Which of 11 crystals of space group P6/mmm has a density of 16.052 g/cm³, within 0.200 g/cm³? We calculate the density one candidate at a time with SevenNet-l3i5 in SevenNet. For each candidate, the mean atomic mass is known in advance:

| candidate | mean atomic mass (u) |
|---|---|
| YH2F | 27.48 |
| CrB2 | 24.54 |
| InNi3Sn2 | 88.05 |
| LaPt5 | 185.72 |
| YCo4B | 55.91 |
| KAs4IO6 | 46.81 |
| KAs4ClO6 | 39.19 |
| ZrCo6Ge6 | 67.74 |
| ZrRu3B2 | 69.34 |
| MgBi2 | 147.42 |
| KAs4BrO6 | 42.89 |

The choice is guided by earlier results for crystals of space group P6/mmm, where a higher mean atomic mass mostly went along with a higher density.

First up is KAs4BrO6, which gives 3.726 g/cm³. Because the result is too low, LaPt5 is calculated next. Its mean atomic mass of 185.72 u is higher, and it yields 16.135 g/cm³. This is the crystal we were looking for, so the search ends here.